# Finding the right share of Se replaced by S for a chosen transverse speed of sound in CdSe (zinc blende)

We look for the share of Se replaced by S that gives CdSe (zinc blende) a transverse speed of sound of 1.691 km/s, within 0.010 km/s. Each run is a PBE calculation in SIESTA 5.4.2. Runs were possible at a fixed set of settings only. These were 0, 25, 50, 75 and 100 %.

At 100 %, the calculation gives 1.890 km/s. With 75 %, the value is 1.853 km/s. This setting comes next because the first run, at one end of the range, gave a value that was too high. Only one side was left to try. We keep going the same way, to 50 %. That gives 1.731 km/s. Right direction, too small a step. At 0 %, further on, the result is 1.626 km/s. A linear estimate puts the target at roughly 31 %. We try 25 %, the nearest setting, and get 1.695 km/s. The value is within the tolerance. No further runs are needed.

For reference, the table shows each run from the search above, in the order they were made.

| share replaced (%) | transverse speed of sound (km/s) |
|---|---|
| 100 | 1.890 |
| 75 | 1.853 |
| 50 | 1.731 |
| 0 | 1.626 |
| 25 | 1.695 |